Calculations with PBE in Quantum ESPRESSO 7.5 are used to find at which biaxial strain in the (001) plane the density of MnNi3 (Cu3Au type) equals 8.50 g/cm³, within 0.01 g/cm³. Calculations are available only at -2.25, -1.5, -0.75 and 0 %.

Starting at -0.75 %, the result is 8.52 g/cm³.

So far the value is too high. It is known that stretching a crystal usually lowers its density, and this points to 0 % as the next setting. The calculation there gives 8.46 g/cm³.

The search ends without a match. Between -0.75 % and 0 %, two adjacent settings, the result crosses the target of 8.50 g/cm³, although neither comes within the tolerance. Of the two, -0.75 % comes closest with 8.52 g/cm³. Interpolating linearly gives a setting of about -0.50 %.